# Cu (hcp): finding the right biaxial strain in the (11-20) plane for a target mean nearest-neighbour distance

So for Cu (hcp), we're looking for the biaxial strain in the (11-20) plane where the mean nearest-neighbour distance comes out at 2.532 Å, within 0.003 Å. The runs are MEAM, done in LAMMPS. The choices are 0, +1, +2 and +3 %. Those are the only settings we can run.

Let's begin at +2 %. We get 2.512 Å. That's too low. One run doesn't tell us which way to go. So we try 0 % next. It gives 2.552 Å. The straight line through the last two results reaches the target near +1.0 %. So next is +1 %, the closest we have. That gives 2.530 Å. Close enough to 2.532 Å. We can stop.